At which pressure does the lattice parameter a of Cu3SbS4 (I-42m) reach 5.218 Å, within 0.010 Å? I answer this with r2SCAN calculations in the unnamed code. The settings I can compute are limited to 0, 4, 8 and 12 GPa.

My first run is at 0 GPa. It gives 5.370 Å.

My current result is too high, and pressure usually shortens the lattice parameters. I therefore chose 8 GPa and obtained 5.221 Å.

This result lies within the tolerance of the target, and I stop after two runs.